Target: an ionisation energy of 5.618 eV, within 0.040 eV. The candidates are 8 films with (110) faces that contain arsenic. Their ionisation energy is calculated one by one with HSE06 in VASP. The crystal structures were relaxed beforehand with PBE. For each candidate, the band gap is known from previous calculations. The table collects these values.

| candidate | crystal structure | film | band gap (eV) |
|---|---|---|---|
| In2AsP(110) | – | 8 Å, As at the surface | 1.739 |
| In2BiAs(110) | – | 10 Å, As at the surface | 0.406 |
| RuOsAs4(110) | P2/m | 5.3 Å | 0.591 |
| LiCdAs(110) | half-Heusler | 6.7 Å | 1.192 |
| AlAs(110) | zinc blende | 4.1 Å | 2.661 |
| In2SbAs(110) | – | 9 Å, As at the surface | 1.102 |
| InAs(110) | zinc blende | 6.5 Å | 1.109 |
| Al2AsP(110) | – | 8 Å, As at the surface | 1.889 |

Earlier results for films with (110) faces that contain arsenic show a trend. Those with a larger band gap mostly have a higher ionisation energy. This guides the choice. The rule applies only to films with (110) faces that contain arsenic. First candidate: LiCdAs(110). The calculation gives 4.707 eV. That is too low. The next candidate has a larger band gap. It is AlAs(110), with a band gap of 2.661 eV. It gives 6.126 eV. A straight line through the last two results puts the target at a band gap of about 2.135 eV. Of the remaining candidates, Al2AsP(110) comes nearest, at 1.889 eV. It gives 5.952 eV. This lies above the target. The search moves to a smaller band gap. The candidate is In2AsP(110) (1.739 eV), and it gives 5.345 eV. After four runs, the search stops. The wanted crystal should have a band gap from 1.739 eV to 1.889 eV. That follows from the results and the rule used so far. No candidate left to try lies in this interval. The closest result is that of In2AsP(110), with 5.345 eV.